# Biaxial strain in the (001) plane required for a given in-plane stress of HfVO4 (P-42_1m)

Problem: find the biaxial strain in the (001) plane at which the in-plane stress of HfVO4 (P-42_1m) reaches 5.13 GPa within 0.70 GPa. The in-plane stress is calculated with PBEsol in GPAW 26.7.0. The set of permitted settings is restricted to -2, -1, +1 and +2 %.

At +1 % the calculation yields 3.77 GPa. The current result is too low, and more stretching needs more tensile stress. The search therefore moves to +2 %. Result: 7.28 GPa. No available setting meets the tolerance. The target 5.13 GPa lies between the results for +1 % and +2 %, which are neighbouring settings, but neither result is close enough. The closer of the two is +1 %, with 3.77 GPa. Linear interpolation between the two results reaches the target at about +1.4 %.